The task is to find the share of Se replaced by Te at which the lattice parameter a of Zn2CdSe3 (P3m1) reaches 4.33 Å, within 0.03 Å. Each run is a Stillinger-Weber calculation in LAMMPS. Runs are available only at the following settings: 0, 33.3, 66.7 and 100 %.

At 66.7 %, the first run yields 4.28 Å. The value is below the target, and the direction is not yet known. A second run is made at 0 %, giving 4.10 Å. A straight line through the last two runs reaches the target at about 85 %. The nearest available setting is 100 %, which gives 4.41 Å. Between 66.7 % and 100 % the result passes the target of 4.33 Å, but both values stay outside the tolerance and no further setting is available. The best result is 4.28 Å, at 66.7 %. A straight line through the two results reaches the target at about 80 %.